A search of crystals of space group I-42d that contain antimony for a specified minimum optical phonon frequency

From 9 crystals of space group I-42d that contain antimony, a crystal is to be identified whose minimum optical phonon frequency is 40 cm⁻¹, within 1 cm⁻¹. The minimum optical phonon frequency is obtained one candidate at a time from PET-OMAD-S calculations in UPET 0.3.1.

The mean nearest-neighbour distance of each candidate is known from earlier calculations and is listed below.

| candidate | mean nearest-neighbour distance (Å) |
|---|---|
| CuSbN2 | 2.04 |
| BSi2Sb | 2.17 |
| ZnSnSb2 | 2.67 |
| ZnSiSb2 | 2.60 |
| ZnGeSb2 | 2.62 |
| Ga2SbP | 2.44 |
| GaAlSb2 | 2.65 |
| MgGeSb2 | 2.69 |
| BeSnSb2 | 2.53 |

Among crystals of space group I-42d that contain antimony, the minimum optical phonon frequency has in earlier results mostly fallen as the mean nearest-neighbour distance rises, and the search is guided accordingly.

For BeSnSb2, the first candidate, the calculation gives 56 cm⁻¹.

As the value exceeds the target, the next candidate should have a larger mean nearest-neighbour distance. This is MgGeSb2, at 2.69 Å, which gives 35 cm⁻¹.

A straight line through the last two results puts the target at a mean nearest-neighbour distance of about 2.65 Å. Of the crystals left, GaAlSb2 comes nearest, with 2.65 Å. It gives 60 cm⁻¹.

The last two results suggest, by a linear estimate, a mean nearest-neighbour distance of about 2.68 Å. ZnSnSb2 is closest among those left, at 2.67 Å. It yields 40 cm⁻¹.

The target is reached with ZnSnSb2, whose result is 40 cm⁻¹. This required four runs.